Using GPAW 26.7.0 with r2SCAN, we search for the pressure at which the lattice parameter a of AlCuF4 (P-43m) equals 4.2448 Å to within 0.0050 Å. The settings open to us are limited to 0, 2, 4 and 6 GPa, so only these can be considered.

At 0 GPa, the first calculation yields 4.3509 Å. The result is too high. Physics helps with the next choice here: pressure usually shortens the lattice parameters. Following this, we move to 2 GPa, which gives 4.3103 Å.

Fitting a straight line to the last two points, we expect the target at roughly 5.2 GPa. The closest available choice, 6 GPa, yields 4.2479 Å. The result is within the tolerance of the target value, so no further runs are needed. In total the search took three runs.